### Crystals that contain barium: locating a crystal by its maximum zone-centre phonon frequency without LO shift

Which of these 15 crystals that contain barium reaches a maximum zone-centre phonon frequency without LO shift of 614.39 cm⁻¹, to within 20.00 cm⁻¹? Candidates were calculated one by one, MACE-MPA-0 in MACE 0.3.16.

For reference, here is the bulk modulus of every candidate, taken from earlier calculations:

| candidate | structure | bulk modulus (GPa) |
|---|---|---|
| Ba3ZrHfO7 | I4mm | 122.8 |
| Ba2Hf3PbO9 | P4/mmm | 165.5 |
| Ba2HfTaO6 | P4/mmm | 155.8 |
| BaCaTi2O6 | Cmcm | 172.2 |
| BaTiO3 | cubic perovskite | 172.4 |
| BaZrAl2O6 | P2_1/c | 114.1 |
| BaMgAsCl | P4/nmm | 35.5 |
| Ba2TaRuO6 | Fm-3m | 162.5 |
| Ba2RuPbO6 | P4/mmm | 100.3 |
| Ba3HfSn2O9 | P4/mmm | 141.1 |
| Ba4Hf5PbO15 | P4/mmm | 163.1 |
| Ba2MgTeO6 | Fm-3m | 104.2 |
| Ba2ZrSnS6 | P4/mmm | 55.7 |
| Ba4NaBi3O | I4/mcm | 24.2 |
| BaTiS3 | R3m | 55.3 |

In crystals that contain barium, the bulk modulus and maximum zone-centre phonon frequency without LO shift have mostly moved together in earlier results: a higher bulk modulus, a higher maximum zone-centre phonon frequency without LO shift. That is used to pick the next candidate.

The calculated maximum zone-centre phonon frequency without LO shift of Ba2MgTeO6, the first candidate, is 663.80 cm⁻¹.

The result is too high. Ba2RuPbO6, whose bulk modulus is 100.3 GPa and so lower, gives 619.06 cm⁻¹.

This crystal meets the target within the tolerance. Total: two runs.